The volume per atom of ZrTi7Si8 (Pmmm) is to be brought to 14.46 Å³, within 0.01 Å³, by choosing the strain along [100] under uniaxial stress. Each run is a PBEsol calculation in VASP. The available settings are -1, 0, +1 and +2 %. Runs cannot be performed anywhere else.

A first calculation at 0 % yields 14.52 Å³. At present the value is too high. It is known that stretching a crystal usually gives it more volume, so the search moves to −1 %. This gives 14.46 Å³. That is close enough to the target, so we stop here.